Selection of a crystal by effective electron mass from crystals of space group I-4m2

The task was to identify which of 16 crystals of space group I-4m2 has an effective electron mass of 0.14 mₑ within 0.02 mₑ. The effective electron mass was computed successively for individual candidates with r2SCAN in the unnamed plane-wave code. Values of the minimum direct gap from earlier calculations are collected for all candidates in the following table.

```
candidate    minimum direct gap (eV)
La3Ti2N3O4                       1.4
Sc2GeTe4                         0.5
MgZn2Hg2Te5                      0.7
AlGa4Sb5                         0.6
Cd5S4O                           1.2
Si4PbC5                          1.2
Li2ScInO4                        4.1
Mg2Zn3SeS4                       3.0
Ga2AgAsSe2                       0.4
YSc2InN4                         1.2
Mg2ZnSe2S                        2.8
Mg2Zn2CdTe5                      1.9
ZnCd4Te4Se                       1.1
AlGa2Sb3                         0.8
ZnPb2Se2S                        1.2
AlGa2In2Sb5                      0.4
```

For crystals of space group I-4m2, earlier results indicate that the effective electron mass is mostly larger where the minimum direct gap is larger. The search made use of this relation.

We began with Mg2Zn3SeS4, for which the effective electron mass is 0.22 mₑ. As the result exceeds the target, we turned to a crystal with a smaller minimum direct gap, namely Mg2ZnSe2S (2.8 eV), which yields 0.21 mₑ. The value lies above the target. The next candidate, Mg2Zn2CdTe5, has a smaller minimum direct gap of 1.9 eV and gives 0.15 mₑ. The result for Mg2Zn2CdTe5, 0.15 mₑ, lies within the tolerance, and the search ends after three runs.